Finding the biaxial strain in the (0001) plane at which LaNi5 (P6/mmm) reaches a target volume per atom

Finding the biaxial strain in the (0001) plane at which the volume per atom of LaNi5 (P6/mmm) is 13.82 Å³, within 0.02 Å³, took several PBEsol calculations in VASP, which I describe below. The settings open to us are -1, -0.5, 0, +0.5 and +1 %, and no other values can be run.

To begin with I tried -1 %, which gave 13.48 Å³. The value so far was too low, and since stretching a crystal usually gives it more volume, the next setting had to lie on the side that corrects this. I chose 0 %, which gave 13.66 Å³. Drawing a straight line through the last two results puts the target at roughly +0.89 %. The closest setting I could use was +1 %, and there the result was 13.83 Å³. Since this lies within the tolerance, the search was complete after three runs.